The task: find the share of As replaced by N at which BAs (zinc blende) has a lattice parameter a of 3.5654 Å, give or take 0.0600 Å. Calculations with PET-OMAD-S+D3(BJ), run in UPET, will answer it. Before you choose, check which settings are available. The calculations exist only for 0, 25, 50, 75 and 100 %.

As a first run, we take 50 %. This gives 4.2104 Å. Too high so far. One run is not enough to tell the direction, so the next calculation is at 25 %, giving 4.4790 Å. Wrong direction this time, so we go to the other side, to 100 %. The result is 3.5913 Å. We are now within the tolerance, which ends the search after three runs.